To find a crystal with a minimum direct gap of 3.399 eV, within 0.100 eV, among 13 crystals of three elements, we calculate the minimum direct gap of the candidates one by one, with PBEsol in Quantum ESPRESSO. From earlier calculations we already know the volume per atom of every candidate. They are collected here.

| candidate | volume per atom (Å³) |
|---|---|
| Ca2MgS3 (Immm) | 20.73 |
| HfTi2O6 (I4/mmm) | 9.65 |
| Ca3NF3 (Pm-3m) | 15.36 |
| Cd4Se3S (P3m1) | 27.37 |
| In3AsP2 (P3m1) | 26.25 |
| HfGe5N8 (I-4) | 11.98 |
| HfSi3O8 (C2/m) | 8.91 |
| Ga2Se2S (Cm) | 23.24 |
| Al2InN3 (I-4m2) | 11.96 |
| Mg3ZnO4 (Pmm2) | 11.13 |
| Ca2GeO4 (I4/mmm) | 11.63 |
| VFeSb (half-Heusler) | 15.60 |
| Pb5Te4S (I4/mmm) | 31.88 |

We are guided by earlier results for crystals of three elements, in which those with a larger volume per atom mostly show a smaller minimum direct gap.

1. We start with HfTi2O6, which gives 1.285 eV.
2. Since the value is too low, we pick a candidate with a smaller volume per atom. That is HfSi3O8, at 8.91 Å³, which yields 3.428 eV.

This is the crystal we were looking for, and the search ends here.